### Screening crystals of space group R3m that contain tellurium by band gap

Which of 8 crystals of space group R3m that contain tellurium has a band gap of 0.6 eV, within 0.1 eV? You calculate the band gap for one candidate at a time with PBE in FLEUR MaX-R8.1.

The table below lists the mean atomic mass of every candidate, which is already known.

| candidate | mean atomic mass (u) |
|---|---|
| MgCdTe2 | 98.0 |
| ZnPbTe2 | 131.9 |
| BaMgTeO | 76.3 |
| BaMgTeSe | 92.1 |
| Hg2TeSe | 151.9 |
| AgSnTeSe | 108.3 |
| BaMgTeS | 80.3 |
| CdPbTeS | 119.8 |

Earlier results for crystals of space group R3m that contain tellurium show that a higher mean atomic mass mostly goes with a smaller band gap. We use this to choose the next candidate. You start with BaMgTeS, which gives 1.8 eV. The result lies above the target. You move to a higher mean atomic mass and pick ZnPbTe2 (131.9 u), which yields 0.7 eV. The value is close enough to 0.6 eV, so this crystal is the answer.